We search 10 crystals of space group Cm that contain selenium for a minimum direct gap of 0.58 eV. The tolerance is 0.04 eV. Candidates are calculated one after the other with LDA in VASP 6.6.1. All geometries had been optimized with r2SCAN+D3(BJ) before this work. The table lists the mean atomic mass of each candidate, which is already known.

| candidate | mean atomic mass (u) |
|---|---|
| Sb6Te4Se4S | 105.9 |
| Sb4Te3Se2S | 106.0 |
| Ga5InSe6 | 78.1 |
| In8Se5S3 | 88.1 |
| Sn3Se5S | 87.0 |
| In2SeS | 85.2 |
| Al8Se5S3 | 44.2 |
| Li3AlGa2Se3S3 | 43.4 |
| Ga4In2Se3S3 | 70.1 |
| Mo4SeS7 | 57.3 |

In earlier results for crystals of space group Cm that contain selenium, a smaller minimum direct gap mostly comes with a higher mean atomic mass. Candidates are chosen with this in mind.

The first candidate is In8Se5S3. Its minimum direct gap comes out at 0.39 eV. Since the value is too low, we try Ga5InSe6. Its mean atomic mass of 78.1 u is lower. The result is 0.59 eV. The tolerance is met. The search is complete after two runs.